# Which pressure gives the target volume per atom for Ga3InSe3S (P3m1)

Using VASP with PBE+D3(BJ), I looked for the pressure at which the volume per atom of Ga3InSe3S (P3m1) came to 24.813 Å³, allowing a deviation of 0.100 Å³. The set of settings open to calculation was 0, 1, 2, 3 and 4 GPa, and nothing else.

At 3 GPa, the first result was 22.904 Å³. The result so far was too low, and pressure lowers the volume per atom. That pointed to 2 GPa as the next setting, which gave 23.397 Å³. The last two runs, joined by a straight line, pointed to about -0.9 GPa. The closest setting I could use was 0 GPa, and it gave 24.743 Å³. The result was within the tolerance, which ended the search after three runs.